**Screening crystals that contain tellurium for a target volume per atom**

To find a volume per atom of 31.862 Å³, within 0.400 Å³, among 16 crystals that contain tellurium, we calculate the volume per atom of single candidates in turn, with PBEsol in GPAW 26.7.0.

The following table gives the mean atomic mass of all candidates, known before the search begins.

| candidate | mean atomic mass (u) |
|---|---|
| BaTe (rock salt) | 132.47 |
| Li2AuAsTe4 (P-42m) | 99.52 |
| In3AgAs2Te2 (P-4m2) | 107.17 |
| NaAg2BiTe4 (I-42m) | 119.76 |
| Cd2Pb3TeSe4 (Cm) | 128.99 |
| MgCd2HgTe4 (Cm) | 120.01 |
| Hg2TeSe (R3m) | 151.94 |
| Li2AlGaTe2Se2 (P1) | 65.47 |
| NaAuTe (P6_3/mmc) | 115.85 |
| MnAl2Te4 (Fmm2) | 88.47 |
| MgHg2Te2S (P3m1) | 118.79 |
| Sr2CuTeO6 (Fm-3m) | 46.24 |
| NbTe2 (CdI2 type) | 116.04 |
| MgFeTe2 (P-4m2) | 83.84 |
| Ga2Te2Se (Cc) | 94.72 |
| Pb3TeSe2 (P2/m) | 151.19 |

To choose the next candidate, we use a trend seen in earlier results for crystals that contain tellurium: where the mean atomic mass is higher, the volume per atom is mostly larger as well. Our first candidate, Cd2Pb3TeSe4, has a volume per atom of 26.772 Å³. Too low, then, and so the next candidate should have a higher mean atomic mass. We take Hg2TeSe (151.94 u) and find 31.726 Å³. The search is finished, since this crystal comes close enough to 31.862 Å³. It took two runs.